## Adjusting the biaxial strain in the (010) plane to reach a set strain normal to the plane in VNi2 (Immm)

The aim was to find the biaxial strain in the (010) plane for which VNi2 (Immm) has a strain normal to the plane of 1.87 %, to a tolerance of 0.20 %. Calculations were carried out with PET-OMAD-S in UPET 0.3.1. Runs are available at -1.5, -0.75, +0.75 and +1.5 % and at no other settings.

The first run was performed at +0.75 % and gave -0.96 %.

The next setting, -0.75 %, was selected on physical grounds: the value so far was too low, and a crystal that is stretched in a plane usually gets thinner across it. This run gave 0.85 %.

The last two results, joined by a straight line, point to about -1.60 %. A calculation at the nearest available setting, -1.5 %, gave 1.75 %.

With this value inside the tolerance, the search was concluded.